### Adjusting the strain along [001] under uniaxial stress until Ca4Bi2O (I4/mmm) has the wanted density

I search for the strain along [001] under uniaxial stress that gives Ca4Bi2O (I4/mmm) a density of 5.34 g/cm³, within 0.01 g/cm³. The runs use MACE-MPA-0+D3(BJ) in MACE. The available runs cover -3, -1.5, 0, +1.5 and +3 %, with nothing in between.

I start at 0 % and get 5.40 g/cm³. At this point the result is too high, and stretching a crystal usually lowers its density. That points to +1.5 %, and the run there gives 5.34 g/cm³. This lies within the tolerance, so I stop the search.